Among 12 crystals of space group Immm that contain oxygen, I searched for one whose bulk modulus is 278 GPa to within 6 GPa. Each candidate was calculated separately with PET-OMAD-S in UPET.

The mean nearest-neighbour distance of each candidate is known from earlier calculations and is listed below.

```
candidate,mean nearest-neighbour distance (Å)
Ge3PbO8,1.92
RbO,2.15
SiSn3O8,1.90
La3Ge2N3O4,2.11
WSn3O8,2.01
La3Si2N3O4,2.11
SiGe3O8,1.83
W3SiO8,1.86
WSi3O8,1.80
HfSn3O8,2.07
WGe3O8,1.93
Ca2CuO3,2.03
```

To choose among the candidates, I rely on earlier results for crystals of space group Immm that contain oxygen, which show that those with a larger mean nearest-neighbour distance mostly have a lower bulk modulus.

1. My first calculation was for SiSn3O8. It gave 199 GPa.
2. To bring the value up, I picked WSi3O8, with a smaller mean nearest-neighbour distance (1.80 Å), and got 276 GPa.

That matches the target of 278 GPa within the tolerance, so this is the crystal I was after.